### Setting the lattice parameter b of Cd3HgTe4 (Cm) by variation of share of Te replaced by S

Target: lattice parameter b of Cd3HgTe4 (Cm) equal to 4.60 Å, within 0.02 Å. The share of Te replaced by S needed is found from PBEsol calculations in VASP 6.6.1. Runs are possible only at the following settings: 0, 25, 50, 75 and 100 %.

The search begins at 50 %, which gives 4.38 Å.

Too low, but one run does not show which way to go. At 0 %, 4.59 Å is obtained. The result lies within the tolerance of the target, so the search was ended after two runs.